A target volume per atom sought across crystals of space group Pnma

The aim is to identify, among 14 crystals of space group Pnma, a crystal whose volume per atom is 17.722 Å³ to within 1.000 Å³. Candidates are calculated one after another with PBEsol using VASP. The following table gives the known mean atomic mass for all candidates.

| candidate | mean atomic mass (u) |
|---|---|
| Pt2Ge3 | 122 |
| MgSnO3 | 38 |
| Pt2Ge | 154 |
| HfSi | 103 |
| LaInO3 | 60 |
| SrGaBO4 | 33 |
| HfMnSi | 87 |
| HfTaSi | 129 |
| CaTiO3 | 27 |
| Zr2CN | 52 |
| HfPdSi | 104 |
| CsBaI3 | 130 |
| La3NbO7 | 57 |
| Ba2CdTe3 | 128 |

Among crystals of space group Pnma, a higher mean atomic mass has mostly gone with a larger volume per atom in earlier results, and the search uses this as a guide.

MgSnO3 is taken first. Its volume per atom comes out as 11.046 Å³. This result is too low. A crystal with a higher mean atomic mass is therefore next. This is LaInO3, with a mean atomic mass of 60 u. It gives 13.932 Å³. On a straight line through the last two points, the target corresponds to a mean atomic mass of approximately 89 u. The nearest remaining crystal, HfMnSi (87 u), gives 14.591 Å³. Since the result is below target, HfSi is chosen for its higher mean atomic mass of 103 u. It gives 16.680 Å³. A linear estimate from the last two results places the target near a mean atomic mass of 111 u. The closest remaining candidate is HfPdSi, at 104 u, which yields 15.733 Å³. The result for HfPdSi moved away from the target, contrary to the rule of thumb. The mean atomic mass therefore does not determine the outcome alone. Since the result is below target, Pt2Ge3 is chosen for its higher mean atomic mass of 122 u. It gives 17.326 Å³. The result is close enough to 17.722 Å³, so this is the crystal that was looked for. The search took six runs.